### Screening crystals that contain copper for a given density

Which of 13 crystals that contain copper has a density of 10.945 g/cm³, within 0.300 g/cm³? Candidates are calculated one at a time with MACE-MPA-0 in MACE. The mean atomic mass of each candidate is already known and is listed below.

| candidate | mean atomic mass (u) |
|---|---|
| K2CuSbI6 (Fm-3m) | 102.49 |
| Ca2CuAsO4 (P4/mmm) | 35.33 |
| FeCuSe2 (P3m1) | 69.33 |
| Al3Cu2Ir (Fmm2) | 66.71 |
| TaAl5CuW (P4/mmm) | 70.41 |
| CuGeO2 (P4/nmm) | 42.04 |
| MgCu2SiO4 (P-3m1) | 30.43 |
| Ni2CuIr (Cmcm) | 93.29 |
| CuRh2 (I4/mcm) | 89.79 |
| Al2CuPt (P4mm) | 78.15 |
| Al4CuAg (I422) | 46.56 |
| CuRu2 (I4/mcm) | 88.56 |
| CoCuAg (P3m1) | 76.78 |

The choice was guided by earlier results for crystals that contain copper, in which a higher mean atomic mass mostly comes with a higher density. The first candidate is Ca2CuAsO4, with a density of 4.433 g/cm³. The value is below the target, and CuRu2, with a higher mean atomic mass of 88.56 u, is tried next. It gives 11.074 g/cm³. Since the result agrees with 10.945 g/cm³, this crystal is the one that was looked for.